This record addresses the following question: which of 10 crystals of space group Pm-3n has a lattice parameter a of 4.974 Å, within 0.020 Å? The lattice parameter a is calculated for one candidate at a time with PET-OMat-S in UPET 0.3.1. The mean atomic mass, known for all candidates, is given in the table below.

```
candidate	mean atomic mass (u)
Cr3Pb	90.80
MoGe3	78.46
Cr3Si	46.02
V3Pd	64.81
V3Pt	86.98
V3Al	44.95
In3Au	135.36
MgNb3	75.76
Nb3Pb	121.48
AlMo3	78.71
```

For crystals of space group Pm-3n, earlier results indicate that mean atomic mass and lattice parameter a mostly rise together. Candidates with a higher mean atomic mass are therefore expected to have a larger lattice parameter a.

The search starts with Cr3Si, which gives 4.514 Å.

Too low, so the search moves to a higher mean atomic mass. AlMo3, with 78.71 u, gives 4.960 Å.

As the result falls within the tolerance, this crystal is the one the search was for.